To find the pressure for which the band gap of MgZnO2 (P-4m2) equals 3.585 eV within 0.020 eV, we run a series of HSEsol calculations in the unnamed code. All calculations start from structures that had already been relaxed with PBEsol. Runs can be carried out at 0, 5, 10 and 15 GPa but not in between or beyond these settings.

We start at 10 GPa, which gives 3.845 eV. This is too high, and a single run does not show which way to go, so a second run follows at 15 GPa. It gives 3.911 eV.

That step led away from the target. Trying 5 GPa, on the opposite side, gives 3.718 eV. A linear estimate through the two most recent results points to about -1.9 GPa. At 0 GPa, the nearest setting available, we get 3.581 eV. With the result inside the tolerance around the target of 3.585 eV, the search is complete.